## Which thickness of a film with (010) faces gives ZnCd3Se2S2 (Cm) the wanted band gap

For ZnCd3Se2S2 (Cm), the thickness of a film with (010) faces that gives a band gap of 2.120 eV, within 0.040 eV, is sought here with LDA in SIESTA. Before these calculations, all structures were relaxed with PBEsol. The accessible settings are limited to 4.1, 6.2, 8.3 and 10.3 Å, and no intermediate values can be run.

A first run at 4.1 Å yields 2.592 eV. With the first run at the end of the available range and its result too high, all remaining candidates lie on one side. 6.2 Å is tried next and gives 2.125 eV. This meets the target of 2.120 eV within the tolerance, and no further runs are needed after two runs.